**The pressure required for a chosen lattice parameter a in P (Cmce)**

The lattice parameter a of P (Cmce) depends on the pressure. We seek the setting that gives 3.3183 Å, within 0.0005 Å, using calculations with PBE+D3(BJ) in VASP. Only the settings 0, 0.5, 1 and 2 GPa may be used for runs. Intermediate values are not accessible.

A first calculation at 0 GPa gives a value of 3.3169 Å. The first run was placed at one end of the range of settings, and its result came out too low. Only settings on one side are left to try, so the search moves to 1 GPa, which gives 3.3228 Å. The runs at 0 GPa and 1 GPa bracket the target. A calculation at 0.5 GPa, between these two, gives 3.3194 Å. Between the neighbouring settings 0 GPa and 0.5 GPa the result passes through the target value 3.3183 Å, but neither setting brings it within the tolerance. The best available choice is 0.5 GPa, which gives 3.3194 Å. A linear estimate between the two results places the target near 0.28 GPa.